We looked for the biaxial strain in the (100) plane at which Pt4SiGe3 (Pm) has a density of states near the Fermi level of 0.32 states/eV per atom, to within 0.01 states/eV per atom, using PBEsol in VASP. The possible settings were 0, +1, +2 and +3 %, and runs were restricted to these.

The first run, at 0 %, gave 0.24 states/eV per atom. After the first run at the end of the range gave too low a value, the only settings left were on one side of it. We ran +2 % next. The result was 0.28 states/eV per atom. The last step went the right way but not far enough, so the next run was at +3 %, further on. It gave 0.32 states/eV per atom. This was within the tolerance, so the search ended after three runs.

The following table lists the runs in the order in which they were done.

| strain (%) | DOS within 0.2 eV of the Fermi level (states/eV per atom) |
|---|---|
| 0 | 0.24 |
| 2 | 0.28 |
| 3 | 0.32 |